La2YScO6 (Amm2): lattice parameter b controlled by pressure

Target: a lattice parameter b of 9.11 Å ± 0.02 Å for La2YScO6 (Amm2). Setting varied: pressure. Method: PET-MAD-S 1.6, run in UPET. Only the settings 0, 5, 10 and 15 GPa are available for runs.

A first run at 0 GPa yields 9.34 Å. So far the value is too high, and pressure usually shortens the lattice parameters. Hence the next run uses 5 GPa. Result: 9.21 Å. The last two runs give a linear estimate of about 8.8 GPa. At 10 GPa, the nearest available setting, the result is 9.10 Å. That is within the tolerance. The search stops here, after three runs.